Finding the thickness of a film with (110) faces that sets the minimum direct gap of HgS (zinc blende)

At which thickness of a film with (110) faces does the minimum direct gap of HgS (zinc blende) reach 0.691 eV, within 0.040 eV? Calculations with PBEsol in VASP 6.6.1 answer this. Only the values 4.2, 6.2, 8.3 and 10.4 Å can be sampled in the calculations.

At 6.2 Å, the first run gives 0.855 eV. The value is too high. With one run, the direction is not yet known. A second run at 4.2 Å gives 1.211 eV.

The value moved away from the target. The next run goes the other way, to 8.3 Å. It gives 0.713 eV. The value is within the tolerance. No further runs are needed. The search took three runs.